Searching crystals with the zinc-blende structure for a chosen elastic constant C44

Among 9 crystals with the zinc-blende structure, one was sought with an elastic constant C44 of 24 GPa, within 2 GPa. The PBE calculations, run in GPAW, took one candidate at a time.

The table below shows the mean nearest-neighbour distance for every candidate, taken from earlier calculations.

```
candidate	mean nearest-neighbour distance (Å)
MgO	1.9979
GePb	2.7824
HgTe	2.8784
MgTe	2.8154
HgS	2.6005
ZnS	2.3557
InP	2.5750
GeC	1.9989
CuS	2.2660
```

Earlier results for crystals with the zinc-blende structure showed that those with a larger mean nearest-neighbour distance mostly had a lower elastic constant C44, and this guided the choice.

The search began with InP, which gave 42 GPa. With the result too high, the next pick was HgS, whose mean nearest-neighbour distance was larger at 2.6005 Å. It gave 24 GPa. That was close enough to 24 GPa, so this crystal was the one the search had been looking for. It took two runs.